A search was made for the pressure that brought the mean nearest-neighbour distance of La (P6_3/mmc) to 3.68 Å, within 0.01 Å, using calculations with PBE in SIESTA. No settings other than 0, 0.5, 1 and 1.5 GPa could be used for the runs.

At 0 GPa, the initial calculation yielded 3.74 Å. The current value was too high, and because pressure usually brings the atoms closer together, the search turned to the side this implied. At 0.5 GPa the result was 3.71 Å. A linear estimate from the last two runs placed the target near 1.00 GPa. The run was made at the closest available setting, 1 GPa, and gave 3.70 Å. The direction of the last step was correct, but the target had not yet been reached. A run at 1.5 GPa gave 3.68 Å. The value was within the tolerance, so the search concluded after four runs.